The question here is which of 10 films with (11-20) faces reaches an electron affinity of 3.918 eV, give or take 0.080 eV. We calculated the electron affinity one candidate at a time, using PBEsol in the unnamed plane-wave code. Earlier calculations give us the band gap of each candidate, listed in the following table.

```
candidate          crystal structure    film  band gap (eV)
ZnInAsSe(11-20)                  R3m   4.2 Å          1.849
InCuO2(11-20)                   R-3m   5.0 Å          0.389
Al2In3As5(11-20)                 R3m   4.2 Å          1.651
NaTaO3(11-20)                    R3c   5.5 Å          3.865
Al3InSb3As(11-20)                R3m   4.3 Å          0.841
Zn2CdHgS4(11-20)                P3m1   9.8 Å          1.546
PbTe(11-20)                NiAs type  13.5 Å          0.399
ScGaO3(11-20)                    R3c   5.2 Å          2.937
AlB2AsP2(11-20)                 P3m1   6.7 Å          0.271
K2PtC2(11-20)                  P-3m1   7.6 Å          0.339
```

To pick candidates, we used a trend from earlier results for films with (11-20) faces. There, a larger band gap mostly comes with a smaller electron affinity.

For NaTaO3(11-20), our first candidate, we get an electron affinity of 1.894 eV. Since this is too low, the next candidate should have a smaller band gap. We chose Al3InSb3As(11-20) (0.841 eV) and got 3.448 eV. This is too low, so next we tried a crystal with a smaller band gap: AlB2AsP2(11-20), whose band gap is 0.271 eV. It gives 4.760 eV. The linear estimate from the last two results is a band gap of about 0.637 eV. We chose PbTe(11-20), the nearest of those left at 0.399 eV, and got 3.952 eV. So this is the crystal we were looking for.